**Strain along [100] under uniaxial stress needed to reach a target transverse strain in MgCd3Se4 (Amm2)**

We look for the strain along [100] under uniaxial stress at which the transverse strain of MgCd3Se4 (Amm2) equals 0.472 %, allowing a tolerance of 0.100 %. The answer comes from calculations with PBE in Quantum ESPRESSO 7.5. Calculations are available only at the following settings: -3, -1.5, +1.5 and +3 %.

Run one is made at +3 %. It gives -1.055 %. The value so far is too low. Since a crystal that is stretched in one direction usually shrinks across it, the next setting to try is -1.5 %, which gives 0.509 %. That result is close enough to the target of 0.472 %, and no further runs are needed.